### Screening crystals of space group Cm that contain phosphorus for a target mean nearest-neighbour distance

Question: which of 10 crystals of space group Cm that contain phosphorus has a mean nearest-neighbour distance of 2.50 Å, within 0.01 Å? The mean nearest-neighbour distance is calculated for one candidate at a time with vdW-DF-cx in SIESTA. Listed below is the mean atomic mass of each candidate, known in advance.

```
candidate      mean atomic mass (u)
TaVWP3                        84.78
In6Sb3PN2                     92.77
WMoAs2P2                      81.93
AlGa2As2P                     57.87
TaNbWP3                       91.77
Ga2In4Sb2AsP3                 84.17
TaReWP3                      107.32
TaWMoP3                       92.28
In6Sb3As2P                   102.92
In6Bi2Sb3P                   125.26
```

Within crystals of space group Cm that contain phosphorus, the mean atomic mass and the mean nearest-neighbour distance have tended to rise together: those with a higher mean atomic mass mostly have a larger mean nearest-neighbour distance. This informs the choice.

Run 1: AlGa2As2P, with 2.42 Å.

The value is below target. A higher mean atomic mass should help, so WMoAs2P2 (mean atomic mass 81.93 u) was run next and gives 2.38 Å.

The result for WMoAs2P2 moved away from the target, against the rule of thumb, so mean atomic mass is not all that counts. The search continues. With the result too low, the search moves to In6Sb3As2P, whose mean atomic mass is 102.92 u, a higher value. It yields 2.69 Å.

Drawing a straight line through the last two points places the target near a mean atomic mass of 90.06 u. TaNbWP3 (91.77 u) is nearest among those left and gives 2.49 Å.

That matches the target of 2.50 Å, and the search ends after four runs.